To find an ionisation energy of 4.004 eV within 0.080 eV among 11 films with (11-20) faces that contain bromine, we calculated the candidates one at a time with PBE in GPAW. From earlier calculations, the candidates have the following values of mean nearest-neighbour distance:

```
candidate	crystal structure	film	mean nearest-neighbour distance (Å)
NaAgBrCl(11-20)	R3m	6.2 Å	2.6120
Na3BrCl2(11-20)	P-6m2	6.0 Å	2.7245
K3BrCl2(11-20)	P-6m2	6.7 Å	3.0641
CsGeBr3(11-20)	R3m	8.0 Å	2.7725
Na2BrCl(11-20)	R-3m	10.4 Å	2.8122
Sr4BrN2F(11-20)	–	8 Å, Br at the surface	2.4998
GaCuAsBr(11-20)	R3m	4.1 Å	2.3643
K2BrCl(11-20)	R-3m	6.9 Å	3.1785
CsKBr2(11-20)	R-3m	5.0 Å	3.2414
CrCuAsBr(11-20)	R3m	5.6 Å	2.3496
CuAgBr2(11-20)	R3m	4.2 Å	2.4513
```

In earlier results for films with (11-20) faces that contain bromine, the ones with a larger mean nearest-neighbour distance have mostly had a higher ionisation energy too. We use this to pick the next candidate.

Starting with GaCuAsBr(11-20), we get 5.273 eV. Since that is too high, we pick CrCuAsBr(11-20), whose mean nearest-neighbour distance is smaller at 2.3496 Å. Its result is 3.955 eV. So this is the crystal we were looking for.